In this section I look for the pressure that brings the lattice parameter b of Re3B (Cmcm) to 9.33 Å, within 0.01 Å, with calculations done in GPAW at the PBEsol level. Only the settings 0, 5, 10, 15 and 20 GPa were available for the runs.

A first run was made at 15 GPa and gave 9.22 Å. Physics gives a clear hint here: pressure usually shortens the lattice parameters. With the value too low, the next setting to try was 10 GPa, and it produced 9.25 Å. According to a straight line through the last two points, the target lies at about -3.3 GPa. The nearest setting that can be used is 0 GPa, which gives 9.33 Å. This value is sufficiently close to the target, and so no further runs were needed.

For reference, every run from this search is collected in the following table, in the order they were made.

| pressure (GPa) | b (Å) |
|---|---|
| 15 | 9.22 |
| 10 | 9.25 |
| 0 | 9.33 |